Using VASP 6.6.1 with PBE, we determined which strain along [100] under uniaxial stress brings the volume per atom of Cs2Sn2Br3Cl3 (P-4m2) to 38.97 Å³, allowing a deviation of 0.05 Å³. Runs are available at 0, +1.2, +2.4 and +3.6 % and at no other settings.

At 0 %, the calculated value is 38.65 Å³. Because stretching a crystal usually gives it more volume, a result that is too low points towards +1.2 %. The calculation at that setting gives 38.97 Å³. With the target of 38.97 Å³ now matched within the tolerance, the search ends after two runs.